This page tracks a search for the strain along [010] under uniaxial stress that brings the minimum direct gap of AlGa2N3 (Imm2) to 2.457 eV within 0.005 eV, with each run done in SIESTA at the PBEsol level. The calculations can only be carried out at -1, 0, +1 and +2 %, so the answer has to come from among these settings.

The first run, at 0 %, gives 2.509 eV. The value is too high, and one run cannot show which direction helps, so we add a run at +1 %, giving 2.456 eV. That is close enough to the target of 2.457 eV, and no further runs are needed. If we interpolate between the runs, the value would be exactly 2.457 eV at roughly +0.98 %.